This section searches 12 germanium-doped crystals for one whose maximum gap near the Fermi level is 1.6 eV, within 0.1 eV. Each candidate is calculated separately with PBEsol in the unnamed code.

The candidates and their distances to the site's neighbours, taken from earlier calculations, are as follows.

```
candidate  crystal structure                             defect  mean distance to neighbours (Å)
InS                        –  Ge-doped, sheet, cell of 36 atoms                             2.49
TaGa2SbO8               Cmmm         Ge-doped, cell of 48 atoms                             1.93
SnS2                   Fd-3m         Ge-doped, cell of 48 atoms                             2.43
La3Au3Bi4              I-43d         Ge-doped, cell of 40 atoms                             2.65
CdSnP2                 I-42d         Ge-doped, cell of 40 atoms                             2.35
Ca2NCl                  R-3m         Ge-doped, cell of 28 atoms                             2.74
ZnS              zinc blende         Ge-doped, cell of 32 atoms                             2.56
HgTe             zinc blende         Ge-doped, cell of 32 atoms                             2.86
SrTiO3      cubic perovskite         Ge-doped, cell of 40 atoms                             1.91
Ti3PbO7               P2_1/m         Ge-doped, cell of 44 atoms                             2.30
NaNO3                   R-3c         Ge-doped, cell of 30 atoms                             1.70
Ba3Nb2O8                R-3m         Ge-doped, cell of 26 atoms                             1.77
```

In selecting candidates, use was made of the observation that germanium-doped crystals with a larger distance to the site's neighbours mostly have a smaller maximum gap near the Fermi level, according to earlier results.

For the first candidate, Ge-doped Ca2NCl, the maximum gap near the Fermi level comes out as 1.0 eV.

Since the result is too low, Ge-doped ZnS is chosen next for its smaller distance to the site's neighbours of 2.56 Å. Its calculated value is 1.3 eV.

The straight line through the two latest results indicates a distance to the site's neighbours of about 2.38 Å. Among those left, Ge-doped CdSnP2, at 2.35 Å, is nearest. It yields 0.4 eV.

The result for Ge-doped CdSnP2 moved away from the target, contrary to the rule of thumb, so the distance to the site's neighbours does not alone determine the outcome. The search continues. Since the result is too low, Ge-doped TaGa2SbO8 is chosen next for its smaller distance to the site's neighbours of 1.93 Å. Its calculated value is 1.5 eV.

This crystal is therefore the one sought.